Using GPAW 26.7.0 with PBEsol, we search for the biaxial strain in the (0001) plane at which the maximum zone-centre phonon frequency without LO shift of Hg2SeS (P3m1) equals 234.59 cm⁻¹, allowing 1.00 cm⁻¹. Runs can be performed at -2.4, -1.2, 0, +1.2 and +2.4 %, but not at any intermediate setting.

Our first run is at 0 % and gives 244.43 cm⁻¹. The value is above the target. A second run at -2.4 % is needed to find the direction, and gives 257.22 cm⁻¹. The last two runs suggest, on a straight line, a setting of about +1.8 %. We use +2.4 % and get 234.64 cm⁻¹. This matches the target of 234.59 cm⁻¹ within the tolerance, so the search ends.